Searching crystals of space group R3 that contain oxygen for a given volume per atom

Among 13 crystals of space group R3 that contain oxygen, the search looks for one with a volume per atom of 13.68 Å³ (within 0.10 Å³). Each candidate is calculated separately with PBEsol in VASP 6.6.1. Below, the candidates are listed with their mean atomic mass, which did not need to be calculated for the search.

```
candidate	mean atomic mass (u)
ZnCdGePbO6	55
Y2ScBiO6	53
Li2TiWO6	34
Na2TiWO6	37
ScFeBi2O6	61
GaFeBi2O6	64
Nb2SnO6	45
GaInBi2O6	70
HfZnGeSnO6	53
NaLiVBiO6	39
MgZrCdGeO6	40
ZnCdGeSnO6	47
Sc2TiBiO6	44
```

Within crystals of space group R3 that contain oxygen, previous results show a link between the two properties: a higher mean atomic mass mostly means a larger volume per atom. The next candidate is chosen with this in mind.

1. The search starts with ZnCdGePbO6, whose volume per atom turns out to be 11.87 Å³.
2. To bring the result up, the search picks a crystal with a higher mean atomic mass: GaInBi2O6 (70 u). It gives 13.73 Å³.

This is the crystal that was looked for, found after two runs.